Question: at which thickness of a film with (0001) faces does the electron affinity of LiNbO3 (R-3) reach 2.724 eV, within 0.010 eV? We answer this with PBEsol calculations in the unnamed code. Runs are only possible at 4.7, 9.5, 14.2 and 18.9 Å.

We start at 14.2 Å. The result is 2.757 eV.

The result lies above the target. A second run at 9.5 Å should show the direction. It gives 2.729 eV. This matches 2.724 eV within the tolerance. No further runs are needed.